Finding a target elastic constant C33 among crystals that contain palladium

The question here was which of the 13 crystals that contain palladium reaches an elastic constant C33 of 245.78 GPa to within 6.00 GPa. I used PET-OMat-S in UPET and calculated the candidates one after the other. I started from earlier calculations of the formation energy, which I collected for all candidates in this table:

| candidate | formation energy (eV/atom) |
|---|---|
| V2NiPdSi2 (R3m) | -0.04 |
| CuPd3Sn4 (P-3m1) | -0.39 |
| CoNiPd2Ge2 (P-6m2) | -0.29 |
| InCuPd2 (P3m1) | -0.02 |
| Fe5Pd3Rh2 (P4/mmm) | -0.04 |
| LiY3Cd2Pd2 (R-3m) | -0.32 |
| Ni2PdPt (I-4m2) | -0.03 |
| Fe2Co3Pd3 (P-4m2) | 0.00 |
| Ni3Pd (P4/mmm) | 0.03 |
| Ni3Pd (P-6m2) | 0.09 |
| PdPtTe2 (P-3m1) | -0.31 |
| FePd4Pt3 (I4/mmm) | -0.09 |
| AlFeNi3Pd3 (P-4m2) | -0.27 |

I chose the next candidate based on earlier results for crystals that contain palladium, where a higher formation energy usually comes with a higher elastic constant C33. The search started with InCuPd2, whose elastic constant C33 turned out to be 198.10 GPa. The value was too low. I therefore picked Ni3Pd (P-6m2), with a higher formation energy of 0.09 eV/atom, and got 310.90 GPa. From a linear estimate based on the last two results, the target should lie near a formation energy of 0.03 eV/atom. The closest remaining candidate was Ni3Pd (P4/mmm), at 0.03 eV/atom, which gave 229.68 GPa. In the end, the search gave no crystal in the range I needed. My results and the search rule placed the wanted formation energy between 0.03 eV/atom and 0.09 eV/atom, and none of the candidates still open to me has a value there. The nearest result I obtained belongs to Ni3Pd (P4/mmm), with 229.68 GPa.